I search for the number of layers that gives HfS2 (CdI2 type) a minimum direct gap of 2.395 eV, within 0.009 eV. The runs use r2SCAN in GPAW 26.7.0. Before these calculations, PBE+D3(BJ) serves to relax the crystal structures. The available runs cover 1, 2, 3 and 4 layers, with nothing in between.

The first run, at 4 layers, gives 2.221 eV. A value below the target came from the very first run, which used an extreme setting. Only the settings on the opposite side are left, and 3 layers is tried next, giving 2.266 eV. Since the last step goes the right way without getting there, I try 1 layer, further on, and get 2.395 eV. It falls within the tolerance, which ends the search after three runs.

You can find every run from above in this table, kept in the order in which I made them.

```json
[
  {"layers": 4, "minimum direct gap (eV)": 2.221},
  {"layers": 3, "minimum direct gap (eV)": 2.266},
  {"layers": 1, "minimum direct gap (eV)": 2.395}
]
```